I wanted to find, among 12 crystals that contain germanium, one with a band gap of 5.0 eV give or take 0.2 eV. Each candidate was calculated in turn with GLLB-SC in GPAW 26.7.0. For the structures I used HSE06 relaxations done in advance, with a different method from the one used here.

The table below gives the known mean atomic mass of each candidate.

<table>
<tr><th>candidate</th><th>mean atomic mass (u)</th></tr>
<tr><td>SiGeO4 (I-4)</td><td>27.5</td></tr>
<tr><td>Cd4SiGeO8 (P2/m)</td><td>48.5</td></tr>
<tr><td>Si3GeC2 (Cmc2_1)</td><td>30.2</td></tr>
<tr><td>SiGe2Sn3N8 (Cm)</td><td>45.8</td></tr>
<tr><td>GeC (zinc blende)</td><td>42.3</td></tr>
<tr><td>ZnGeP2 (I-42d)</td><td>50.0</td></tr>
<tr><td>Si3Ge3N8 (R3)</td><td>29.6</td></tr>
<tr><td>Si2GeSn3N8 (Cm)</td><td>42.6</td></tr>
<tr><td>CdGeP2 (I-42d)</td><td>61.7</td></tr>
<tr><td>MgBe3Ge4P8 (C2)</td><td>36.9</td></tr>
<tr><td>Si3Ge3N8 (C2)</td><td>29.6</td></tr>
<tr><td>GeO2 (P4_12_12)</td><td>34.9</td></tr>
</table>

Earlier results for crystals that contain germanium suggest that the band gap is mostly smaller when the mean atomic mass is higher. That guided my choice.

The first run, on ZnGeP2, gives 2.1 eV. That is too low. The next candidate has a lower mean atomic mass. It is MgBe3Ge4P8, at 36.9 u, and it gives 1.7 eV. That result for MgBe3Ge4P8 goes against the trend, so the mean atomic mass alone doesn't decide it. I continued from this point. To bring the value up, SiGeO4 is chosen for its lower mean atomic mass (27.5 u). Result: 8.5 eV. Fitting a straight line to the last two results, the target should be at a mean atomic mass of roughly 32.3 u. The closest remaining candidate is Si3GeC2 (30.2 u), which gives 2.0 eV. The value is too low, so Si3Ge3N8 (R3) is tried next for its lower mean atomic mass of 29.6 u. It gives 5.0 eV. So this is the crystal I was looking for.